# Searching crystals that contain strontium for a chosen band gap

Among 13 crystals that contain strontium, one with a band gap of 2.64 eV within 0.10 eV is the goal. We compute the band gap candidate by candidate with PBEsol in Quantum ESPRESSO 7.5.

The following table reports the formation energy of each candidate as known from earlier calculations.

| candidate | structure | formation energy (eV/atom) |
|---|---|---|
| BaSrRh2O6 | P4/mmm | -1.62 |
| Ba3Sr3Zn2N6 | P-6 | -0.45 |
| SrCaBi | I4/mmm | -0.73 |
| Ba3Sr3Mn2N6 | P-6 | -0.81 |
| Sr2NbSbO6 | Pmm2 | -2.42 |
| SrO | rock salt | -2.83 |
| SrO | zinc blende | -2.65 |
| SrCrO4 | I4_1/amd | -2.47 |
| SrTaP2I | Ima2 | -0.76 |
| SrCa2P2 | P-3m1 | -1.16 |
| Sr2HfSnO6 | P4/mcc | -2.91 |
| SrAl2In2 | Imm2 | -0.24 |
| SrZnSbF | P4/nmm | -1.78 |

For crystals that contain strontium, earlier results link a higher formation energy to a smaller band gap in most cases, and the search relies on this link.

1. For the first candidate, Ba3Sr3Zn2N6, the calculation gives 0.00 eV.
2. The result falls short of the target. We turn to a crystal with a lower formation energy, Sr2NbSbO6 with -2.42 eV/atom, and obtain 0.58 eV.
3. Since the value is too low, the search moves to Sr2HfSnO6, whose formation energy is lower at -2.91 eV/atom. Its result is 3.62 eV.
4. The last two results, joined by a straight line, reach the target at a formation energy of about -2.75 eV/atom. Next comes SrO (rock salt), the closest left at -2.83 eV/atom, which gives 3.20 eV.
5. Since the value is too high, the search moves to SrCrO4, whose formation energy is higher at -2.47 eV/atom. Its result is 2.42 eV.
6. A straight line through the last two results puts the target at a formation energy of about -2.57 eV/atom. Of the candidates left, SrO (zinc blende) comes nearest with -2.65 eV/atom, and it gives 2.46 eV.

No untried candidate has a formation energy between -2.83 eV/atom and -2.65 eV/atom, the range in which the results so far and the guiding rule place the wanted crystal. The search therefore ends here, after six runs. It comes closest to the target of 2.64 eV with SrO (zinc blende), at 2.46 eV.